Finding the biaxial strain in the (001) plane that gives GaInP2 (P-4m2) its target band gap

Task for GaInP2 (P-4m2): tune the biaxial strain in the (001) plane until the band gap hits 1.567 eV, within 0.020 eV. All runs use LAK in VASP 6.6.1. The only settings we can calculate are -1.5, 0, +1.5 and +3 %.

The run at -1.5 % gives 1.726 eV. The first run sits at an end of the available settings and comes out too high. That leaves settings on one side only. Next is +1.5 %, which gives 1.558 eV. The value is close enough to 1.567 eV, so the search closes after two runs.